Problem: at which biaxial strain in the (110) plane does the density of LiIn2Ru (Heusler) reach 8.0 g/cm³, to within 0.1 g/cm³? We answer this with PBE calculations in SIESTA. Keep in mind that calculations are available only at 0, +1.5, +3 and +4.5 %, so the answer has to be one of these settings.

The first run, at +3 %, gives 7.7 g/cm³. So far the result is too low. Recall that stretching a crystal usually lowers its density. Following that, we try 0 % next and obtain 8.0 g/cm³. The target is met within the tolerance, and the search is complete.